## Finding the pressure that gives ZnSO4 (F-43m) the wanted mean nearest-neighbour distance

Which pressure gives ZnSO4 (F-43m) a mean nearest-neighbour distance of 1.526 Å, within 0.001 Å? Calculations with PBE in VASP settle this. The workflow accepts only 0, 1.5, 3, 4.5 and 6 GPa as settings, so the answer has to come from this list.

At 4.5 GPa, the first calculation yields 1.531 Å.

The current value is too high. Physics tells us that pressure usually brings the atoms closer together. On that basis we pick 6 GPa next and get 1.526 Å. This meets the target of 1.526 Å within the tolerance, which ends the search after two runs.